This search aimed to find the biaxial strain in the plane normal to [001] that brings the pressure of Ir (Pm-3m) to 6.3 GPa, within 0.2 GPa. All runs used PBEsol in the unnamed plane-wave code. Only the settings -2.03, -1.52, -1.45 and +1.08 % were available for the runs.

The first run, at +1.08 %, gave −3.8 GPa.

Because stretching a crystal lowers the pressure in it and the last result was too low, the next setting followed directly: −1.45 %. Its run gave 6.3 GPa. That result met the target of 6.3 GPa, and no further runs were made.